We look for a linear thermal expansion coefficient at 300 K of 23.01 ×10⁻⁶/K, within 1.00 ×10⁻⁶/K, among 13 crystals that contain fluorine, calculating one candidate at a time with PBEsol in VASP. From earlier calculations we already know the Debye temperature for each candidate:

| candidate | structure | elastic Debye temperature (K) |
|---|---|---|
| Ba3PbF8 | Pm-3m | 263.92 |
| CsRbF2 | P4/mmm | 192.96 |
| Sr3PbF8 | Pm-3m | 320.72 |
| BaAgSF | P4/nmm | 264.75 |
| KHF2 | I4/mcm | 346.73 |
| CaPb3F8 | Pm-3m | 261.94 |
| MgZn3F8 | Immm | 435.36 |
| BaPbF4 | P4/mmm | 249.45 |
| IrF3 | R-3c | 267.85 |
| Mg4H3F5 | Imm2 | 617.54 |
| K2MgZnF6 | Fm-3m | 476.12 |
| GaInF6 | R-3 | 350.08 |
| Ca3PbF8 | Pm-3m | 377.93 |

For crystals that contain fluorine, earlier results suggest that the linear thermal expansion coefficient at 300 K is mostly smaller when the Debye temperature is higher. We let this guide the search.

Starting with BaPbF4, we get a linear thermal expansion coefficient at 300 K of 25.86 ×10⁻⁶/K.

To come down, we choose BaAgSF, whose Debye temperature is higher, at 264.75 K. Its result is 20.67 ×10⁻⁶/K.

This lies below the target. A crystal with a lower Debye temperature comes next, namely CaPb3F8 (261.94 K), and the result is 22.99 ×10⁻⁶/K.

That is close enough to the target of 23.01 ×10⁻⁶/K, so this crystal is the answer.